Searching among crystals that contain sulfur for a given volume per atom

The task is to find which of 16 crystals that contain sulfur has a volume per atom of 14.003 Å³, within 0.500 Å³. The volume per atom is calculated with r2SCAN in VASP 6.6.1, one candidate at a time.

Before any calculation, we have the mean atomic mass of each candidate, as listed below.

```
candidate          mean atomic mass (u)
Zr3Hf3SN6O2 (Cm)                  63.82
NbCu3Te2S2 (Cmm2)                 75.36
Y2BeP2S (P-6m2)                   46.81
La2Se2S (P-3m1)                   93.56
GaCd2CuS4 (I-42m)                 60.79
Cd4Te3S (Pm-3m)                  108.06
MgCd2S3 (Pmn2_1)                  57.55
Sn2SO3 (R-3m)                     52.91
MgCd2S3 (Immm)                    57.55
SnPb3S4 (Pm-3m)                  108.57
Co2NiS4 (spinel)                  43.54
Co4Se5S3 (R3)                     60.56
Mn4Hg2SeS5 (P3m1)                 71.68
ZnAlSbS (R3m)                     61.55
TiCu4GeSe3S3 (Cm)                 58.98
ZnPbTeS (P4/mmm)                 108.06
```

Among crystals that contain sulfur, a higher mean atomic mass has mostly gone together with a larger volume per atom in earlier results, and the search makes use of this. First we calculate Mn4Hg2SeS5, which gives 24.116 Å³. Since the value is too high, the next candidate is Co2NiS4, with a lower mean atomic mass of 43.54 u. Its result is 14.334 Å³. This crystal satisfies the search, which ends here after two runs.